I looked for the pressure at which Zr2SN2 (P-3m1) has a lattice parameter c of 6.314 Å, within 0.006 Å. The runs used WC in Quantum ESPRESSO. The calculations can only be done at 0, 2, 4 and 8 GPa, so those are the values to pick from.

At 8 GPa, the result was 6.263 Å. So far the value is too low. Since pressure usually shortens the lattice parameters, the next setting should be 4 GPa. It gives 6.318 Å.

This lies within the tolerance of the target. The search took two runs. Between the runs, an interpolation puts exactly 6.314 Å near 4.29 GPa.